Here is the question. Which of these 8 point defects in crystals that contain aluminium has a defect formation energy of 10.0 eV, within 0.2 eV? We calculate the defect formation energy one candidate at a time, with r2SCAN in the unnamed plane-wave code.

Earlier calculations already give the maximum shift of a host atom for each candidate. The table shows them.

| candidate | crystal structure | defect | max. shift of a host atom (Å) |
|---|---|---|---|
| Li3AlGa2O6 | Cm | O vacancy (site 3 of 4), cell of 35 atoms | 0.186 |
| Sc2AlGaN4 | I-4 | Al vacancy, cell of 31 atoms | 0.484 |
| AlIn6Sb7 | R3 | Sb interstitial, cell of 43 atoms | 1.459 |
| AlInIr6 | P4/mmm | In vacancy, cell of 31 atoms | 0.130 |
| TiNbAl12W2 | Pmmm | Nb-on-W antisite, cell of 32 atoms | 0.022 |
| AlGaInSb3 | Cm | Ga-on-In antisite, cell of 36 atoms | 0.142 |
| AlIn2AsP2 | Cm | In-on-Al antisite, cell of 36 atoms | 0.152 |
| TaNb3Al12 | P2/m | Nb-on-Al antisite (site 6 of 6), cell of 32 atoms | 0.075 |

We can lean on earlier results for point defects in crystals that contain aluminium. In those, the defect formation energy is mostly higher where the maximum shift of a host atom is larger. So we pick candidates with that in mind.

1. We calculate the Nb-on-W antisite in TiNbAl12W2 first and get -1.4 eV.
2. Too low. We move to the Al vacancy in Sc2AlGaN4, whose maximum shift of a host atom is larger at 0.484 Å. That gives 10.0 eV.

That result falls inside the tolerance. The search ends here with this crystal, after two runs.